Which of 14 crystals that contain caesium has a minimum direct gap of 5.9 eV, within 0.2 eV? The minimum direct gap is calculated one candidate at a time with mBJ in VASP 6.6.1. Structures were taken from an earlier relaxation with r2SCAN.

Known values of the mean atomic mass for all candidates:

```
candidate           mean atomic mass (u)
CsLiZnF4 (P4/mmm)                   40.2
CsBiF4 (R-3m)                       69.6
CsCdP (P4/nmm)                      92.1
Cs3Bi (Fm-3m)                      151.9
CsHgAs3O6 (R3)                      59.5
Cs6Se2ICl (P-6m2)                  111.8
Cs3TaO8 (I-42m)                     59.0
Cs2AgBiCl6 (Fm-3m)                  79.5
Cs6S2ICl (P-6m2)                   102.4
Cs6IClO2 (P-6m2)                    99.2
Cs2RbBiF6 (Fm-3m)                   67.4
CsLuTi2O6 (Amm2)                    50.0
Cs2LiLuCl6 (R-3m)                   66.0
Cs2LiInCl6 (R-3m)                   60.0
```

Earlier results for crystals that contain caesium show that those with a higher mean atomic mass mostly have a smaller minimum direct gap. This guides the choice. The first candidate is Cs2LiLuCl6. Its minimum direct gap comes out at 6.8 eV. The result exceeds the target. We move to CsBiF4, with a higher mean atomic mass of 69.6 u, and get 5.9 eV. This crystal matches the target. No further candidates are needed.